The aim is to find which of 9 crystals of space group I-42d has a band gap of 2.41 eV, within 0.08 eV. The band gap is calculated with PBE+D3 in CP2K, one candidate at a time. Each candidate's mean atomic mass is already available, as listed below.

\begin{tabular}{lr}
\hline
candidate & mean atomic mass (u) \\
\hline
SnO2 & 50.24 \\
GaCuTe2 & 97.12 \\
CdBi2S4 & 94.09 \\
GaCuS2 & 49.35 \\
ZnCl2 & 45.43 \\
InCuTe2 & 108.39 \\
CdSiAs2 & 72.58 \\
SnSe2 & 92.22 \\
ZnBi2S4 & 87.37 \\
\hline
\end{tabular}

In crystals of space group I-42d, earlier results link a higher mean atomic mass mostly to a smaller band gap. This trend guides which candidate comes next. The band gap of CdSiAs2, the first candidate, comes out as 0.54 eV. The value is below the target. A candidate with a lower mean atomic mass, ZnCl2 at 45.43 u, gives 3.91 eV. A linear estimate from the last two results gives a mean atomic mass of about 57.51 u. The closest remaining candidate, SnO2 at 50.24 u, yields 2.38 eV. This crystal satisfies the target within tolerance and is the one sought.